# The pressure needed for a set basal-plane lattice thermal conductivity at 300 K of InGaZnO4 (R3m)

Runs with PBEsol in the unnamed plane-wave code are to find the pressure at which the basal-plane lattice thermal conductivity at 300 K of InGaZnO4 (R3m) is 28.10 W/(m K), within 0.30 W/(m K). Choice of setting is restricted to 0, 2.5, 5 and 10 GPa.

Start at 0 GPa, giving 23.10 W/(m K).
Since the first run already sat at an end of the range and came out too low, the search can only move the other way. 2.5 GPa gives 25.09 W/(m K).
By a linear estimate the target lies at about 6.3 GPa. Next run at 5 GPa, the nearest setting: 26.71 W/(m K).
Moving further the same way, to 10 GPa: 28.25 W/(m K).
This is within tolerance, and the search ends after four runs.
Interpolated between the runs, the setting for exactly 28.10 W/(m K) is about 9.51 GPa.

Below is every run from this text, in run order.

| pressure (GPa) | basal-plane lattice thermal conductivity at 300 K (W/(m K)) |
|---|---|
| 0 | 23.10 |
| 2.5 | 25.09 |
| 5 | 26.71 |
| 10 | 28.25 |